The aim is a volume per atom of 13.19 Å³ for Al2Cu3Rh3 (R-3m), with a tolerance of 0.03 Å³. The required pressure is located by a series of PET-MAD-S 1.6 calculations in UPET. The settings considered here are restricted to 0, 2, 4 and 8 GPa.

The search is begun at 2 GPa, where 13.03 Å³ is found. It is known that pressure lowers the volume per atom. With the current value too low, the calculation was therefore repeated at 0 GPa, which yielded 13.19 Å³. The target is thus reached within the tolerance, and the search was completed after two runs.